## Reaching a target maximum zone-centre phonon frequency without LO shift in LiRh (WC type) by varying the biaxial strain in the (0001) plane

The question: at which biaxial strain in the (0001) plane does the maximum zone-centre phonon frequency without LO shift of LiRh (WC type) reach 472.13 cm⁻¹, within 0.50 cm⁻¹? Calculations with LDA in SIESTA 5.4.2 answer it. Runs are available only at -3, -2, -1 and 0 %.

The first run, at 0 %, gives 464.28 cm⁻¹. The search starts at the edge of the range of settings. That first value is already too low. So every remaining candidate lies on one side. Next comes −1 %. The result is 468.26 cm⁻¹. A straight line through the last two runs reaches the target at about −2.0 %. The nearest available setting is −2 %. It gives 472.20 cm⁻¹. The target was 472.13 cm⁻¹. This result lies within the tolerance, so we stop after three runs.